### Which of the crystals that contain carbon has the wanted maximum zone-centre phonon frequency without LO shift

The task is to find, among 15 crystals that contain carbon, one with a maximum zone-centre phonon frequency without LO shift of 457 cm⁻¹, within 30 cm⁻¹. Candidates are calculated one by one with PET-MAD-S 1.6 in UPET.

Earlier calculations give the mean nearest-neighbour distance for each candidate. The values are listed below.

```
candidate,mean nearest-neighbour distance (Å)
Zr3CN (R-3),2.27
Ti4Si3C (Fmmm),2.50
Hf2NbCN2 (Immm),2.24
Ti3Al2Mo3C4 (P-3m1),2.22
InAgB4C4 (P2/m),1.74
GePb3C2 (P2_1),2.39
ZrNbCN (P3m1),2.25
Si2Ge5C3 (Cm),2.04
HfMoCN (P3m1),2.19
HfTa2NbC4 (I4/mmm),2.25
K6SeC (P-6m2),3.14
HfRuC (P-62m),2.36
Si2Ge3C5 (Cm),1.82
Nb2Al2CN3 (Cmmm),2.13
HfTa4C5 (C2/m),2.23
```

The choice is guided by earlier results. For crystals that contain carbon, a larger mean nearest-neighbour distance mostly means a lower maximum zone-centre phonon frequency without LO shift.

The first candidate is InAgB4C4. Its maximum zone-centre phonon frequency without LO shift comes out at 1136 cm⁻¹.

Above target. We move to a larger mean nearest-neighbour distance and calculate Ti4Si3C, at 2.50 Å. This gives 458 cm⁻¹.

This is within the tolerance. The search is complete.